At what biaxial strain in the (100) plane does AlInCu2O4 (Imm2) reach a band gap of 1.275 eV, to within 0.020 eV? I run PBEsol calculations in Quantum ESPRESSO 7.5 to answer that. Keep in mind that the setup allows -3, -2, -1 and 0 % and nothing else.

At 0 %, the first run comes out at 0.976 eV.

A value below the target came from the very first run, which used an extreme setting. Only the settings on the opposite side are left, and -2 % is tried next, giving 1.186 eV.

Going by a straight line through the last two points, the target lies at about -2.8 %. So I take -3 %, the nearest setting, which gives 1.283 eV.

This meets the target 1.275 eV within the tolerance, so no further runs are needed.